This work finds, by PBEsol calculations with the unnamed plane-wave code, the strain along [010] under uniaxial stress for which the uniaxial stress of ThO2 (Pnma) equals −4.24 GPa to within 0.40 GPa. Within this study, simulations are restricted to -2, -1, +1 and +2 %.

Initially, at −1 %, the value is −2.17 GPa. Physical reasoning sets the next step: more stretching needs more tensile stress. As the value is too high, the search continues at −2 % and obtains −4.44 GPa.

Since this matches the target of −4.24 GPa within the tolerance, no further runs are needed. The interpolated setting for exactly −4.24 GPa is about −1.91 %.